The task is to determine at which biaxial strain in the (001) plane the maximum zone-centre phonon frequency without LO shift of Al2RhIr (P4/mmm) comes to 413.9 cm⁻¹ within 0.9 cm⁻¹. Each run is a PBEsol calculation in VASP. Runs are available only at -1, 0, +1 and +2 %, and no intermediate settings may be used.

A first calculation at 0 % yields 426.6 cm⁻¹. We are above the target and do not yet know the direction to move in, so we calculate at -1 % as well and get 431.8 cm⁻¹. Drawing a straight line through the last two results, we expect the target near +2.4 %. We therefore run at +2 %, the closest setting available, and obtain 413.4 cm⁻¹. This is within the tolerance of the target, so the search ends here.